**Search over biaxial strain in the (0001) plane for a set mean nearest-neighbour distance in HgCdSe2 (R3m)**

The question is at what biaxial strain in the (0001) plane the mean nearest-neighbour distance of HgCdSe2 (R3m) reaches 2.6483 Å, to within 0.0010 Å. It is answered by calculations with r2SCAN in VASP. Runs can only be done at -3, -2, -1 and 0 %. Nothing in between is available.

The first run, at 0 %, gives 2.6656 Å.

Current result too high. Physically, stretching a crystal usually moves its atoms apart. That points towards -2 %, which returns 2.6480 Å.

This meets the target of 2.6483 Å to within the tolerance, and the search ends.

If one interpolates between the runs, the setting for exactly 2.6483 Å comes out near -1.97 %.